# Choosing among crystals of space group C2/m to match a set minimum direct gap

Which of 10 crystals of space group C2/m has a minimum direct gap of 5.187 eV, to within 0.200 eV? Calculations with optB88-vdW in SIESTA 5.4.2, one candidate at a time, answer this.

The table below lists the formation energy for each candidate, taken from earlier calculations.

```
candidate  formation energy (eV/atom)
PtSnS4                         -0.557
HfO2                           -3.867
CdSnO3                         -1.520
MnBiS3                         -0.649
LiBiCl4                        -1.649
AgBiCl4                        -1.132
ZrO2                           -3.780
CuBiCl4                        -1.072
InCu7O4                        -0.516
InCuCl4                        -1.058
```

Previous results for crystals of space group C2/m point to a trend: a higher formation energy mostly comes with a smaller minimum direct gap. The search follows this trend.

1. We start with ZrO2, which gives 4.474 eV.
2. Since the value is too low, a crystal with a lower formation energy comes next. That is HfO2, at -3.867 eV/atom, and it yields 5.048 eV.

That makes this the crystal we were after, and the search is complete.